Which biaxial strain in the (001) plane gives Pd3As (I-4) the volume per atom we want?

I want the volume per atom of Pd3As (I-4) to come to 15.456 Å³, within 0.020 Å³, and I search for the biaxial strain in the (001) plane that achieves this with r2SCAN calculations in VASP. You can choose among -2, -1, 0, +1 and +2 %, since these are the settings at which runs can be done.

At 0 %, the first result is 15.358 Å³.

The value so far is too low. Since stretching a crystal usually gives it more volume, I know which side to search on, and I try +1 % next. It gives 15.448 Å³. The result lies within the tolerance, so I am done after two runs.